The task is to find, among 11 crystals of space group I-4m2 that contain carbon, a crystal whose transverse speed of sound is 6.4 km/s to within 0.1 km/s. Candidates are computed one by one with PET-OMat-S in UPET 0.3.1.

The following table collects the mean nearest-neighbour distance of the candidates, as found in earlier calculations.

```
candidate  mean nearest-neighbour distance (Å)
Si6PbC7                                   1.93
NbSi2C3                                   1.94
ZrSi2C3                                   1.96
Ge2SnPb2C                                 2.54
Ge4C                                      2.27
TaSi2C3                                   1.94
TiSi2C3                                   1.93
Ti4CS                                     2.15
Si6GeC7                                   1.90
Hf4CN2                                    2.24
Si6SnC7                                   1.92
```

The choice is guided by what earlier results show for crystals of space group I-4m2 that contain carbon, namely that a larger mean nearest-neighbour distance mostly comes with a lower transverse speed of sound.

The search begins with Hf4CN2, which gives 3.2 km/s.

To bring the value up, we pick Si6GeC7, whose mean nearest-neighbour distance of 1.90 Å is smaller. This yields 7.0 km/s.

That is too high, so next we take a crystal with a larger mean nearest-neighbour distance: NbSi2C3, whose mean nearest-neighbour distance is 1.94 Å. It gives 3.8 km/s.

The linear estimate from the last two results places the target near a mean nearest-neighbour distance of 1.91 Å. The closest remaining candidate is Si6SnC7, at 1.92 Å, which yields 6.4 km/s.

So this crystal is the answer, matching 6.4 km/s closely enough.